Which of 13 crystals of space group C2/m reaches a band gap of 2.421 eV within 0.200 eV? We answer this by calculating each candidate in turn with HSE06@PBE in GPAW 26.7.0. The structures come from a prior relaxation with PBE. The known mean atomic mass of all candidates appears in the table below.

```
candidate     mean atomic mass (u)
Sr4MgZnB4O12                  30.7
HfSnO4                        60.2
Sr2SnPbO6                     59.7
Ba2SnPbO6                     69.7
CsRbLi4Br6                    60.5
Zr3GeO8                       39.5
La2O3                         65.2
NaLiCO3                       15.0
Na5I2Cl3                      47.5
Y2O3                          45.2
Mg4ZrSiO8                     24.6
Ca2SnPbO6                     50.2
NaBiO2                        66.0
```

Among crystals of space group C2/m, a higher mean atomic mass mostly goes with a smaller band gap, according to earlier results. The search uses this to pick the next candidate. The first candidate is Y2O3, and its band gap comes out as 5.758 eV. Since the value lies above the target, we choose a higher mean atomic mass and calculate Ba2SnPbO6 (69.7 u), which gives 0.929 eV. A linear estimate from the last two results suggests a mean atomic mass of about 62.1 u. Among those left, CsRbLi4Br6 is closest with 60.5 u. Its result is 5.253 eV. A linear estimate from the last two results suggests a mean atomic mass of about 66.5 u. Among those left, NaBiO2 is nearest, at 66.0 u. Its result is 2.521 eV. The search therefore ends with this crystal after four runs.